Adjustment of biaxial strain in the (0001) plane to reach a chosen mean nearest-neighbour distance for MoSe2 (P6_3/mmc)

The question addressed here is at which biaxial strain in the (0001) plane the mean nearest-neighbour distance of MoSe2 (P6_3/mmc) equals 2.5277 Å to within 0.0010 Å. Calculations with PBE+D3(BJ) in VASP are used to answer it. The available runs are restricted to the settings -4.5, -3, -1.5 and 0 %.

A first calculation at -4.5 % gives 2.5032 Å.
The last value was too low. Because stretching a crystal usually moves its atoms apart, the search continued at -3 %, where the value is 2.5105 Å.
Drawing a straight line through the two most recent results gives about +0.5 % for the target. The run at 0 %, the nearest available setting, gives 2.5278 Å.
This lies within the tolerance, and the search is complete after three runs.